For LiHfTiBiO6 (F-43m), the aim is a density of 7.293 g/cm³ within 0.020 g/cm³, reached by varying the pressure. The runs use PET-OMat-S in UPET 0.3.1. Calculations are available only at the settings 0, 3, 6, 9 and 12 GPa.

Starting at 0 GPa, the calculation returns 7.048 g/cm³. The value obtained so far is too low. Since pressure raises the density, the next run uses 6 GPa, which gives 7.280 g/cm³. This value lies within the tolerance of the target, so the search stops here.